Question: at which pressure does CoW5 (Cmmm) reach a maximum atomic spin moment of 1.21 μB, to within 0.01 μB? The answer comes from PBEsol calculations run in VASP. We only have calculations at 0, 2.5, 5 and 7.5 GPa, so those are the settings to choose from.

The first run, at 0 GPa, gives 1.24 μB.
An extreme setting was tried first. The value there is too high. Only one direction is left open. Setting 5 GPa is run next. It yields 1.18 μB.
The last two points, joined by a straight line, hit the target at about 2.5 GPa. At 2.5 GPa, the nearest setting on offer, the result is 1.21 μB.
That is within the tolerance, so the search stops here.